# Finding the biaxial strain in the (001) plane that gives Na2MgGeO4 (C2/m) a chosen mean nearest-neighbour distance

At which biaxial strain in the (001) plane does the mean nearest-neighbour distance of Na2MgGeO4 (C2/m) reach 2.0243 Å, within 0.0010 Å? Calculations with PBEsol in VASP 6.6.1 answer this. Calculations are available only at the following settings: -3, -1.5, 0, +1.5 and +3 %.

At +3 %, the first calculation gives 2.0455 Å. The value so far is too high. Since stretching a crystal usually moves its atoms apart, the next setting should lie on the side this indicates, so we try 0 %. It gives 2.0438 Å. Since the last step helped but did not go far enough, the next run is at -3 %. It gives 2.0239 Å. That is close enough to 2.0243 Å, and the search stops after three runs. If we interpolate between the runs, exactly 2.0243 Å corresponds to about -2.94 %.